The aim of this search is to identify, among 9 crystals that contain zinc, one whose band gap equals 3.299 eV to within 0.100 eV. Each candidate was calculated individually with VASP at the HSEsol level. Prior to these calculations, the geometries were optimised with r2SCAN.

The candidates and their known mean atomic mass are as follows.

```
candidate    structure  mean atomic mass (u)
ZnSn2Pb3Se6       P4mm                 116.5
Zn2CdSeS2         P3m1                  64.4
CaZnBiF         P4/nmm                  83.4
Zn3As2        P4_2/nmc                  69.2
Zn4Hg2SeS5        P3m1                  75.2
ZnS             P6_3mc                  48.7
Mg4Zn3O7          R-3m                  29.0
MgZn4S5            R3m                  44.6
MgZn3CdSe5        Imm2                  72.8
```

Earlier results for crystals that contain zinc show that those with a higher mean atomic mass mostly have a smaller band gap, and this trend was used to guide the choice of candidates. For Zn4Hg2SeS5, taken first, the result is 0.776 eV. Being below the target, this result points to a lower mean atomic mass. Mg4Zn3O7, with 29.0 u, was therefore calculated next and gives 4.153 eV. From the last two results, a linear estimate gives a mean atomic mass of approximately 40.7 u. Among the candidates not yet calculated, MgZn4S5 (44.6 u) is nearest, and its value is 3.351 eV. This is the crystal sought, identified after three runs.